### The volume per atom of crystals of space group P4/mmm and the search for a target value

This part of the report searches 8 crystals of space group P4/mmm for one with a volume per atom of 22.2 Å³, within 0.8 Å³, and the volume per atom of each candidate is calculated in turn with PBE in VASP.

Since the mean atomic mass is already available for every candidate, it is given in the following table.

\begin{tabular}{lr}
\hline
candidate & mean atomic mass (u) \\
\hline
Zn2CdSe3 & 80.0 \\
Hf2Ti2Ge3 & 95.8 \\
Be3S2 & 18.2 \\
TaAl5B & 46.7 \\
Mg2Si3N & 24.5 \\
Hg2ICl & 140.9 \\
In & 114.8 \\
MgHf2O & 99.3 \\
\hline
\end{tabular}

Since earlier results for crystals of space group P4/mmm show that a higher mean atomic mass generally comes with a larger volume per atom, this was used as a guide in the search.

Starting with Mg2Si3N, the volume per atom comes out as 19.9 Å³. The result is too low, which points to a higher mean atomic mass. The next candidate is therefore TaAl5B, with a mean atomic mass of 46.7 u, and it gives 16.3 Å³. The value for TaAl5B moved away from the target instead of toward it, so the mean atomic mass is not the whole story, and further candidates were tried. Because the last result is too low, Hf2Ti2Ge3 was taken next, as its mean atomic mass of 95.8 u is higher, and the calculation gives 22.3 Å³. This value is sufficiently close to the target, so this crystal is the one the search was aiming for.